The question here is which of 13 sheets that contain tungsten has an ionisation energy of 4.869 eV, within 0.040 eV. We calculate the ionisation energy for one candidate at a time with r2SCAN in VASP.

For each candidate, the mean nearest-neighbour distance is already known from earlier calculations:

```json
[
  {"candidate": "W2SeS3", "mean nearest-neighbour distance (Å)": 2.43},
  {"candidate": "Cu2WS4", "mean nearest-neighbour distance (Å)": 2.25},
  {"candidate": "W3MoSe8", "mean nearest-neighbour distance (Å)": 2.53},
  {"candidate": "WSeS", "mean nearest-neighbour distance (Å)": 2.45},
  {"candidate": "WMoTe4", "mean nearest-neighbour distance (Å)": 2.72},
  {"candidate": "WMoTe3S", "mean nearest-neighbour distance (Å)": 2.56},
  {"candidate": "W2Te3S", "mean nearest-neighbour distance (Å)": 2.56},
  {"candidate": "WTe2", "mean nearest-neighbour distance (Å)": 2.73},
  {"candidate": "W2MoTe4Se2", "mean nearest-neighbour distance (Å)": 2.64},
  {"candidate": "WMo3S8", "mean nearest-neighbour distance (Å)": 2.40},
  {"candidate": "WMoSeS3", "mean nearest-neighbour distance (Å)": 2.42},
  {"candidate": "WMoSe2S2", "mean nearest-neighbour distance (Å)": 2.45},
  {"candidate": "WMo2Se6", "mean nearest-neighbour distance (Å)": 2.53}
]
```

Among sheets that contain tungsten, a larger mean nearest-neighbour distance has mostly gone together with a lower ionisation energy in earlier results, which helps guide the choice here.

We start with W2MoTe4Se2, which gives 5.011 eV.

The result is above the target, so we move to a larger mean nearest-neighbour distance and try WMoTe4, at 2.72 Å. It gives 4.967 eV.

That is too high. The next candidate, WTe2, has a larger mean nearest-neighbour distance (2.73 Å) and gives 4.857 eV.

This is close enough to the target of 4.869 eV, so the search ends with this crystal after three runs.